One by one, 13 crystals with the half-Heusler structure are calculated with PET-OMat-S+D3(BJ) in UPET 0.3.1, with the goal of finding a minimum optical phonon frequency of 233 cm⁻¹ within 7 cm⁻¹.

We start from the mean atomic mass of the candidates, which is known and listed here.

```
candidate  mean atomic mass (u)
ZrPtSi                    104.8
TiPdGe                     75.6
LuNiP                      88.2
HfNiSn                    118.6
LiGaC                      29.6
LiZnN                      28.8
TiPtSi                     90.3
LiMgP                      20.7
LiZnP                      34.4
NbRuP                      75.0
HfNiSi                     88.4
NbRuBi                    134.3
ZrPtGe                    119.6
```

Among crystals with the half-Heusler structure, a higher mean atomic mass has mostly gone together with a lower minimum optical phonon frequency in earlier results, and the search makes use of this.

The search starts with LiGaC, whose minimum optical phonon frequency is found to be 448 cm⁻¹. As the value is too high, the next candidate should have a higher mean atomic mass. For NbRuBi, with 134.3 u, the calculation gives 163 cm⁻¹. From a linear estimate based on the last two results, the target should lie at a mean atomic mass near 108.6 u. The nearest remaining candidate, ZrPtSi at 104.8 u, gives 217 cm⁻¹. Fitting a straight line to the last two results places the target at a mean atomic mass of about 96.1 u. Among those left, TiPtSi with 90.3 u comes closest, and the calculation returns 266 cm⁻¹. Taken together, the results so far and the rule that guided the search place the wanted crystal at a mean atomic mass between 90.3 u and 104.8 u. None of the untried candidates falls in that range, so the search ends here without a match. The closest result came from ZrPtSi, with 217 cm⁻¹.